I searched 12 crystals that contain zirconium for one with a minimum direct gap of 2.03 eV, allowing 0.10 eV either way. The minimum direct gap of each candidate came from a separate PBEsol calculation in the unnamed plane-wave code.

The table below lists the formation energy for each candidate, as known from earlier calculations.

```
candidate	structure	formation energy (eV/atom)
ZrTiZn2O6	R3	-2.51
SrSc2ZrO6	R32	-3.31
NaLaZr2O6	Fm-3m	-3.11
CaZrTiPbO6	Pmm2	-2.84
Zr4GeO10	Immm	-2.96
BaSrZr2O6	Imm2	-3.37
Sr2ZrSnO6	Amm2	-2.81
NaLaZr2O6	Imm2	-3.24
ZrSn2Pb3O9	P4mm	-1.81
Ba3SrZr2Pb2O12	I4mm	-2.55
MgZrSeC	P3m1	-0.16
Zr3Si3N8	P-6	-1.17
```

Earlier results for crystals that contain zirconium show that those with a higher formation energy mostly have a smaller minimum direct gap. That gives a sensible way to choose which candidate to try. The search begins with CaZrTiPbO6. Its minimum direct gap is 3.00 eV. Too high, so the next choice is a crystal whose formation energy is higher. That is ZrTiZn2O6, at −2.51 eV/atom, and it comes out at 3.25 eV. This time the rule of thumb failed: ZrTiZn2O6 ended up further from the target. Clearly there is more to it than the formation energy, but the search continues. As the result exceeds the target, the search moves to a higher formation energy. The next candidate, Zr3Si3N8 (−1.17 eV/atom), yields 2.07 eV. This is close enough to the target of 2.03 eV, so the search ends here, after three runs.